# Memo: strain along [111] under uniaxial stress needed to reach a target density for MnFe2Si (Heusler)

Target: a density of 7.333 g/cm³ for MnFe2Si (Heusler), within 0.010 g/cm³. The setting varied is strain along [111] under uniaxial stress, and the density is calculated with MACE-MPA-0 using MACE. Runs are available only at -2.4, -1.2, 0, +1.2 and +2.4 %.

At −2.4 %, the starting point, the result is 7.561 g/cm³.

So far the value is too high, and stretching a crystal usually lowers its density. On that basis −1.2 % is next. Outcome: 7.504 g/cm³.

A straight line through the last two runs reaches the target at about +2.4 %. The nearest available setting is +2.4 %, which gives 7.335 g/cm³.

The result meets the target (7.333 g/cm³) within tolerance. Search complete.